**Search over share of As replaced by P for a target effective hole mass in GaAlAs2 (Cm)**

This search looks for the share of As replaced by P at which GaAlAs2 (Cm) has an effective hole mass of 0.26 mₑ, within 0.01 mₑ. Each run uses r2SCAN+D3(BJ) in GPAW. Before these calculations, all structures had been relaxed with PBEsol. Runs are available only at 0, 33.3, 66.7, 83.3 and 100 %.

Run one is at 100 % and gives 0.29 mₑ. The starting setting was the most extreme one available. Its value exceeded the target. Settings on the far side do not exist, so the search moved the other way. With 83.3 %, the value is 0.28 mₑ. The value moved toward the target but fell short. So the next run goes further, to 33.3 %. It gives 0.23 mₑ. The last two runs, joined by a straight line, point to about 63 %. The next run is at 66.7 %, the nearest setting. It gives 0.26 mₑ. The search finished after four runs. The last result is within the tolerance.